### On the thickness of a film with (110) faces at which GaAs (zinc blende) attains a set electron affinity

The thickness of a film with (110) faces is to be found at which GaAs (zinc blende) has an electron affinity of 4.03 eV, within 0.02 eV. Calculations are done with PW91 in SIESTA. A separate PBEsol relaxation preceded these calculations. Runs can be performed at the following settings only: 6, 10.1, 14.1 and 18.1 Å.

First, 6 Å is tried, giving 4.67 eV. The result from the first run, made at one end of the settings, is too high. The search is thus confined to one side, and 14.1 Å follows. The value obtained is 3.97 eV. A run at 10.1 Å follows, between 6 Å and 14.1 Å, whose results enclose the target. It gives 4.02 eV. This result lies within the tolerance, so no further runs are needed. Total: three runs.

The table below lists the runs described above, in the sequence in which they were performed.

```json
[
  {"thickness (Å)": 6, "electron affinity (eV)": 4.67},
  {"thickness (Å)": 14.1, "electron affinity (eV)": 3.97},
  {"thickness (Å)": 10.1, "electron affinity (eV)": 4.02}
]
```